Which of 8 crystals of three elements has a volume per atom of 26.546 Å³, within 0.400 Å³? The volume per atom is determined for one candidate at a time with VASP 6.6.1 using r2SCAN.

The table below gives the mean atomic mass of each candidate, which is known beforehand.

```
candidate         structure  mean atomic mass (u)
SrCo2As2             I4/mmm                    71
GeC3O8                   C2                    20
TaNbAl10               P312                    45
Si3GeO8                P2/m                    24
Sc2BN3                 P3m1                    24
BiFeO3     cubic perovskite                    63
Zn2Cd3Se5               R3m                    86
Al6Cu5Rh               Pmmm                    49
```

Earlier results for crystals of three elements point to a common trend: where the mean atomic mass is higher, the volume per atom is mostly larger as well. This relation guided the choice of candidates.

GeC3O8 is taken as the first candidate and yields 8.858 Å³.

Since the target is undershot, the next candidate is Zn2Cd3Se5, whose mean atomic mass is higher at 86 u, and it returns 26.362 Å³.

Zn2Cd3Se5 meets the target with 26.362 Å³, after two runs.